A density of 14.977 g/cm³, within 0.300 g/cm³, is sought among 11 crystals that contain ruthenium. For this purpose, the candidates are calculated individually with Quantum ESPRESSO 7.5 at the AM05 level.

The table below summarizes the mean atomic mass of each candidate, which does not need to be calculated.

| candidate | structure | mean atomic mass (u) |
|---|---|---|
| TaRu | CsCl type | 141.0 |
| VRuSb | half-Heusler | 91.3 |
| Zr2RuC | P6_3/mmc | 73.9 |
| RuSi | P2_13 | 64.6 |
| NbRu | CsCl type | 97.0 |
| PtRu | R-3m | 148.1 |
| Al3CoRu2 | P-3m1 | 57.0 |
| TaNbRu2 | P4/mmm | 119.0 |
| Zr2RuB | P6_3/mmc | 73.6 |
| RuAs2 | Pnnm | 83.6 |
| TiNbRu2 | P4/mmm | 85.7 |

Among crystals that contain ruthenium, earlier results indicate that the density is mostly higher where the mean atomic mass is higher. This trend was used in selecting candidates.

1. For TiNbRu2, the first candidate, the density is calculated to be 9.683 g/cm³.
2. This result is too low, so a crystal with a higher mean atomic mass is taken next: TaRu, with a mean atomic mass of 141.0 u. It gives 15.148 g/cm³.

This crystal is thus the one sought, and no further candidates were calculated. In total, two runs were made.